The question was which of 13 crystals of two elements comes to a bulk modulus of 260.7 GPa, within 8.0 GPa. I calculated the bulk modulus one candidate at a time with PBEsol in the unnamed code.

From earlier calculations, the volume per atom of each candidate is already known, as the table below shows.

```
candidate	volume per atom (Å³)
PtGe2 (Pnnm)	17.431
In2O3 (P-3m1)	12.337
HfB2 (P6/mmm)	9.733
AuBi (NiAs type)	25.011
ZnSe (R3m)	22.357
InSb (rock salt)	27.492
WS3 (P4/ncc)	24.106
Rh3Ru (Cu3Au type)	13.455
TaPd8 (I4/mmm)	14.706
TiAl2 (Cmmm)	15.561
TaNb6 (I4/mmm)	17.533
SiSn (Imm2)	26.791
NbCu (NiAs type)	16.012
```

Among crystals of two elements, a larger volume per atom has mostly gone with a lower bulk modulus in earlier results, which helped decide which candidate to try.

To begin with I took NbCu, which gave 167.2 GPa. The value fell short, so I went on to In2O3, whose volume per atom of 12.337 Å³ is smaller. It came out at 143.9 GPa. Contrary to the rule of thumb, In2O3 took the value further from the target, which shows that the volume per atom does not decide everything. The search went on nonetheless. To bring the value up, the next candidate needed a smaller volume per atom, so I took HfB2 (9.733 Å³), which gave 261.8 GPa. This is therefore the crystal the search was meant to find, reached after three runs.